**Finding the biaxial strain in the plane normal to [111] that gives KTaO3 (cubic perovskite) the wanted minimum direct gap**

In this exercise, the biaxial strain in the plane normal to [111] is varied until the minimum direct gap of KTaO3 (cubic perovskite) lies within 0.01 eV of 2.64 eV. The minimum direct gap is calculated with PBEsol in the unnamed code. You may choose from 0, +0.5, +1, +1.5, +2 and +2.5 %, and no other settings are possible.

We start at +0.5 % and obtain 2.70 eV. Next, to find out which way to move from a value that is too high, we run at 0 %: 2.75 eV. Taking a straight line through the last two points, the target falls at about +1.10 %. Running at the nearest setting, +1 %, gives 2.64 eV. This result lies within the tolerance, and the search ends here.